Calculations with PBEsol in GPAW 26.7.0 were used to find the biaxial strain in the (100) plane that brings the volume per atom of La2TaNbO8 (C2) to 13.496 Å³ within 0.020 Å³. The computed settings are restricted to -2.25, -1.5, -0.75 and 0 %.

The search starts at 0 %, with a result of 13.543 Å³. Because stretching a crystal usually gives it more volume and the present value is too high, setting −1.5 % was taken next. It gave 13.310 Å³. The runs at −1.5 % and 0 % lie on either side of the target. The intermediate setting −0.75 % gives 13.426 Å³. Neither −0.75 % nor 0 %, which are neighbouring settings, gives a result within the tolerance of the target, although the target of 13.496 Å³ lies between their results. The closer of the two is 0 %, at 13.543 Å³. The target would be reached at about −0.30 % on a straight line between them.

Table of all runs, in order of execution:

```json
[
  {"strain (%)": 0, "volume per atom (Å³)": 13.543},
  {"strain (%)": -1.5, "volume per atom (Å³)": 13.310},
  {"strain (%)": -0.75, "volume per atom (Å³)": 13.426}
]
```